The task is to find the pressure at which CaZn2O3 (P3m1) has a lattice parameter a of 3.2561 Å, to within 0.0050 Å. The calculations use PBEsol in VASP 6.6.1. Only 0, 3, 6 and 12 GPa can be chosen as settings for a run.

We begin with 0 GPa, which gives 3.3621 Å.
At this point the value is too high. Recall that pressure usually shortens the lattice parameters. Following this, we move to 6 GPa, which gives 3.3049 Å.
A linear estimate from the last two runs puts the target near 11.1 GPa. We run at 12 GPa, the closest available setting, and get 3.2580 Å.
With this, we are within the tolerance of the target, and no further runs are needed.